Using VASP with PBEsol, we search for the biaxial strain in the (001) plane at which the density of Al2Ga2InP5 (I-4m2) comes to 3.737 g/cm³ within 0.009 g/cm³. Runs are only possible at the following settings: -4.5, -3, -1.5 and 0 %.

The search begins at 0 %, with a result of 3.621 g/cm³. It is well established that stretching a crystal usually lowers its density. With the current value too low, the sensible next choice is −3 %, and it yields 3.739 g/cm³. The result falls within the tolerance, which completes the search in two runs.